The question considered is which biaxial strain in the (001) plane brings the mean nearest-neighbour distance of Si11Ge (P-4m2) to 2.397 Å, with a tolerance of 0.002 Å. It is answered by PET-OMat-S calculations in UPET. Results exist for the settings 0, +1.2, +2.4 and +3.6 % only. Intermediate settings were not computed.

Starting at 0 %, the value obtained is 2.373 Å. As stretching a crystal usually moves its atoms apart, and the value obtained so far was too low, the search continued with +1.2 %. The result was 2.385 Å. A linear estimate from the last two results places the target near +2.4 %. The closest setting, +2.4 %, gives 2.397 Å. This value lies within the tolerance of the target, and the search stops after three runs.

The table below summarises the runs described above, listed in the sequence in which they were made.

| strain (%) | mean nearest-neighbour distance (Å) |
|---|---|
| 0 | 2.373 |
| 1.2 | 2.385 |
| 2.4 | 2.397 |